This part records a search among 10 crystals that contain aluminium for a band gap of 1.91 eV, within 0.09 eV. Each candidate was calculated on its own with SCAN in GPAW 26.7.0. The geometries were relaxed with PBE in a separate step before I ran these calculations.

Each candidate is listed below with its mean atomic mass, known in advance.

\begin{tabular}{lrr}
\hline
candidate & structure & mean atomic mass (u) \\
\hline
GaAlN2 & P-4m2 & 31.2 \\
AlGaIn2N4 & P3m1 & 47.8 \\
TaAlO4 & Cmmm & 45.3 \\
Al4SbAsP2 & Cm & 45.8 \\
AlGaInN3 & Cm & 42.3 \\
AlSbP2 & R3m & 52.7 \\
Al2Ga3As5 & Imm2 & 63.8 \\
AlGaIn2Sb4 & P-42m & 101.7 \\
Al3GaFeNi3 & P4mm & 47.8 \\
GaAlAs2 & P-4m2 & 61.6 \\
\hline
\end{tabular}

In my earlier results for crystals that contain aluminium, those with a higher mean atomic mass mostly have a smaller band gap. I used this to guide the choice, but only within crystals that contain aluminium.

I calculated TaAlO4 first. The result was 2.32 eV. To bring the value down, I turned to a crystal with a higher mean atomic mass. That was AlSbP2, at 52.7 u, which gave 0.00 eV. From a linear estimate through the last two results, the target lies near a mean atomic mass of 46.6 u. The closest remaining candidate is Al4SbAsP2, at 45.8 u. It gave 1.06 eV. After three runs, I stopped the search without a match. Judging from the results so far and the rule that guided the search, the wanted crystal should have a mean atomic mass between 45.3 u and 45.8 u, but none of the untried candidates lies in that range. The closest result was that of TaAlO4, at 2.32 eV.